### Finding the biaxial strain in the (001) plane that gives MnCoNiPd (Pmm2) a chosen maximum atomic spin moment

For MnCoNiPd (Pmm2), the question is which biaxial strain in the (001) plane gives a maximum atomic spin moment of 3.358 μB, with a tolerance of 0.006 μB. The runs use PBEsol in GPAW 26.7.0. Calculations are available only at 0, +1.5, +3 and +4.5 %.

A first run at 0 % yields 3.233 μB.

At the first setting, which lies at the edge of the range, the value was too low. The search continues on the only side left, with +3 %, and the result is 3.316 μB.

By a linear estimate from the last two runs, the target lies at about +4.5 %. The closest setting that can be used is +4.5 %, and it gives 3.354 μB.

Since the value is now within the tolerance, no further runs are needed. The search took three runs in all.